Which of 14 crystals that contain sulfur has a minimum direct gap of 1.92 eV, within 0.10 eV? We answer this by calculating the minimum direct gap of one candidate after another with r2SCAN in VASP. Prior to these calculations, the structures were relaxed with PBEsol.

The mean atomic mass, known beforehand for all candidates, is given in the table below.

```json
[
  {"candidate": "CuBS2", "structure": "I-42d", "mean atomic mass (u)": 34.6},
  {"candidate": "RbYS2", "structure": "R-3m", "mean atomic mass (u)": 59.6},
  {"candidate": "BaSO4", "structure": "F-43m", "mean atomic mass (u)": 38.9},
  {"candidate": "ZnPb4Te3S2", "structure": "C2/m", "mean atomic mass (u)": 134.1},
  {"candidate": "HgPbSeS", "structure": "P3m1", "mean atomic mass (u)": 129.7},
  {"candidate": "Na4SnS4", "structure": "P-42_1c", "mean atomic mass (u)": 37.7},
  {"candidate": "Mg5HgTe2Se3S", "structure": "Cm", "mean atomic mass (u)": 70.5},
  {"candidate": "Na5LiS6", "structure": "Amm2", "mean atomic mass (u)": 26.2},
  {"candidate": "TiSnPb2S6", "structure": "Amm2", "mean atomic mass (u)": 77.3},
  {"candidate": "Li2CuAgS2", "structure": "P-6m2", "mean atomic mass (u)": 41.6},
  {"candidate": "MgZn2BeS4", "structure": "R3m", "mean atomic mass (u)": 36.5},
  {"candidate": "KLaS2", "structure": "R-3m", "mean atomic mass (u)": 60.5},
  {"candidate": "ZnS", "structure": "zinc blende", "mean atomic mass (u)": 48.7},
  {"candidate": "Li2SeC2SN2", "structure": "Pm", "mean atomic mass (u)": 22.1}
]
```

Among crystals that contain sulfur, a higher mean atomic mass mostly goes with a smaller minimum direct gap, according to earlier results. The search uses this trend.

KLaS2 is calculated first and gives a minimum direct gap of 3.23 eV. Since the result exceeds the target, the next candidate has a higher mean atomic mass. This is TiSnPb2S6 (77.3 u), which gives 1.64 eV. From the last two results, a linear estimate suggests a mean atomic mass of about 74.3 u. Among the remaining crystals, Mg5HgTe2Se3S (70.5 u) is closest, and its value is 1.87 eV. This crystal is therefore the one sought, found after three runs.